The task is to find the biaxial strain in the (010) plane at which FeCo3 (Pmm2) has a mean nearest-neighbour distance of 2.43 Å, to within 0.01 Å. The calculations use PBE in Quantum ESPRESSO. Keep in mind that runs exist only for -3, -2, -1 and 0 %, so the answer must be one of these settings.

At 0 %, the starting point, the result is 2.48 Å. Because stretching a crystal usually moves its atoms apart, a result that is too high tells us which side to search on. The next run uses −1 % and gives 2.46 Å.

The value came closer to the target but did not reach it, so the next run is at −2 %, further along. The result is 2.44 Å. That result is close enough to the target of 2.43 Å, and no further runs are needed.